The task is to find the biaxial strain in the (001) plane giving Au2Pb (cubic Laves) a mean nearest-neighbour distance of 2.954 Å, to within 0.002 Å. Runs are done with LDA in SIESTA 5.4.2. Runs are possible only at -1.5, -1, -0.5 and 0 %.

Run 1 at -1.5 % gives 2.914 Å. The value so far is too low. Since stretching a crystal usually moves its atoms apart, the next run used -1 %, which gave 2.927 Å. A straight line through the last two results meets the target at about +0.04 %, so we run at the nearest available setting, 0 %, and get 2.955 Å. The target, 2.954 Å, is met within tolerance. Search complete.